The question here is which share of Ti replaced by Hf sets the lattice parameter c of Ba2SrTi3O9 (Cmmm) to 4.0822 Å, within 0.0090 Å, and we answer it with MACE-MPA-0 calculations in MACE. Calculations are possible at 0, 33.3, 66.7 and 100 % and at no intermediate or further settings.

A first calculation at 66.7 % gives 4.1414 Å. The result exceeds the target, but one run alone does not indicate the direction. A second run at 33.3 % gives 4.0797 Å. This lies within the tolerance of the target, so the search ends.